## Screening of crystals of space group I-4m2 for a chosen mean nearest-neighbour distance

This search looks through 12 crystals of space group I-4m2 for a mean nearest-neighbour distance of 2.487 Å, within 0.020 Å. I ran PBEsol calculations in Quantum ESPRESSO for one candidate after another.

The candidates and their known mean atomic mass are as follows.

```
candidate,mean atomic mass (u)
BaNiAgP2,73.17
Ga3AsP2,57.67
MgCd4Se5,86.88
MgScTe2I,90.27
Hg3SeS2,124.14
Ga3SbN2,59.82
Ta2Nb2SiN2,86.26
Mg3Hg2S5,63.44
Mg3Be2Se4S,43.89
YSc2InN4,43.71
WSi2C3,46.01
AlCuAu2,121.12
```

Earlier results for crystals of space group I-4m2 show that those with a higher mean atomic mass mostly have a larger mean nearest-neighbour distance. I use this to guide the choice.

I began with Ga3AsP2, whose mean nearest-neighbour distance I calculated as 2.375 Å. To bring the value up, I picked BaNiAgP2, with a higher mean atomic mass (73.17 u), and got 2.592 Å. From a straight line through the last two results, the target lies at a mean atomic mass of about 65.67 u. The run for Mg3Hg2S5, the nearest remaining candidate at 63.44 u, gave 2.476 Å. This crystal is the one I was looking for.